Matching a wanted elastic constant C44 within crystals that contain gallium

One candidate at a time, LDA calculations in VASP give the elastic constant C44 of 10 crystals that contain gallium, until one reaches 42 GPa within 4 GPa. The candidates and their mean nearest-neighbour distances, as found in earlier calculations, are these:

```
candidate          mean nearest-neighbour distance (Å)
GaAlN2 (P3m1)                                    1.896
YSc2GaN4 (P4/mmm)                                2.109
Ga3SbAsP (P3m1)                                  2.415
Ga3InN4 (Pm-3m)                                  2.162
AlGa4In3As8 (R3m)                                2.464
Al2GaInP4 (P3m1)                                 2.371
LuGaO3 (R3c)                                     1.974
Y2Al3GaN6 (P3m1)                                 2.135
Al3Ga3As5P (P3m1)                                2.414
AlGa2Sb3 (P3m1)                                  2.628
```

Among crystals that contain gallium, a larger mean nearest-neighbour distance has mostly gone with a lower elastic constant C44 in earlier results, and the search uses this.

1. For Ga3SbAsP, calculated first, the result is 37 GPa.
2. To raise the result, we choose Al3Ga3As5P, whose mean nearest-neighbour distance of 2.414 Å is smaller. The calculation gives 39 GPa.

This result lies within the tolerance, which identifies the crystal being searched for.